# The pressure of NaI (rock salt) as a function of biaxial strain in the plane normal to [001]

For NaI (rock salt), we seek the biaxial strain in the plane normal to [001] giving a pressure of 0.23 GPa, with a tolerance of 0.06 GPa, from PBE calculations carried out in the unnamed code. Calculations are available only at -3, -2.5, -2, -1.5, -1, +0.5, +1, +1.5, +2 and +3 %.

The first run, at −2.5 %, gives 0.67 GPa.
It is known that stretching a crystal lowers the pressure in it. As the result was too high, the search moved to −1 % and obtained 0.24 GPa.
The run at −1 % gives 0.24 GPa, which meets the target of 0.23 GPa. The search took two runs.